At which strain along [11-20] under uniaxial stress does the transverse strain of SiGe9 (R3m) come to 0.42 %, within 0.04 %? This was determined from Tersoff calculations in LAMMPS 22 Jul 2025. The available settings are limited to -2, -1, +1 and +2 %.

A first calculation was made at +2 %, giving −0.36 %. The value so far is too low. Since a crystal that is stretched in one direction usually shrinks across it, the next run uses −1 %, which gives 0.20 %.

A straight line through the last two runs reaches the target at about −2.2 %. The nearest available setting is −2 %, which gives 0.42 %. This falls within the tolerance, so the search is complete after three runs.